### Ti3Nb2N5 (R-3m): adjusting biaxial strain in the (10-10) plane to reach a chosen volume per atom

This search fixes the biaxial strain in the (10-10) plane for which Ti3Nb2N5 (R-3m) reaches a volume per atom of 9.958 Å³, give or take 0.020 Å³. Calculations: PET-OMAD-S, UPET. We can run the calculations only at -1.6, -0.8, 0, +0.8 and +1.6 %.

Starting point 0 %. Result: 9.776 Å³.

We know that stretching a crystal usually gives it more volume. With the value too low, the next setting is +1.6 %, and it returns 9.953 Å³. That lies close enough to 9.958 Å³, and the search ends after two runs.